We want the biaxial strain in the (001) plane at which Si3Ge (C2) has a volume per atom of 21.47 Å³, with a tolerance of 0.07 Å³. Each run is a PBE calculation in VASP. Runs can be done at -4.5, -3, -1.5 and 0 %, and at no other setting.

The first setting tried is 0 %, which gives 22.45 Å³. The next run uses −1.5 % and gives 21.97 Å³. This choice follows from two facts: the value so far is too high, and stretching a crystal usually gives it more volume. A straight line through the last two runs reaches the target at about −3.1 %. The nearest available setting is −3 %, and it gives 21.51 Å³. This result is within the tolerance, and the search ends after three runs.